A crystal with an ionisation energy of 5.216 eV, within 0.020 eV, was sought among 9 films with (100) faces that contain antimony. The ionisation energy was calculated for one candidate after another with LDA in VASP. For each candidate the band gap was known beforehand from earlier calculations, as shown in the following table.

| candidate | crystal structure | film | band gap (eV) |
|---|---|---|---|
| Ga3SbAsP(100) | Imm2 | 8.1 Å | 0.51 |
| Al2InSb2As(100) | I-4m2 | 4.3 Å | 0.92 |
| NaAg2SbS4(100) | I-42m | 9.1 Å | 0.99 |
| GaInSb2(100) | Pmn2_1 | 4.4 Å | 1.21 |
| B3SbAs2(100) | Imm2 | 6.9 Å | 0.33 |
| Ga3Sb2As(100) | I-4m2 | 8.4 Å | 0.39 |
| Ga2InSb3(100) | I-4m2 | 4.4 Å | 0.66 |
| CdSb(100) | Pbca | 12.8 Å | 0.58 |
| In5SbAs2P2(100) | I-4m2 | 8.6 Å | 0.67 |

Among films with (100) faces that contain antimony, earlier results indicate that the ionisation energy is mostly higher where the band gap is larger. This served as a guide in the search. The first calculation was done for Ga3SbAsP(100) and gave an ionisation energy of 4.807 eV. Too low, so the search moved to a larger band gap, choosing Al2InSb2As(100) at 0.92 eV. It gave 5.038 eV. To bring the result up, GaInSb2(100) was taken next, as its band gap of 1.21 eV is larger. It gave 5.221 eV. With this value the target of 5.216 eV is reached within the tolerance, and this crystal was taken as the answer after three runs.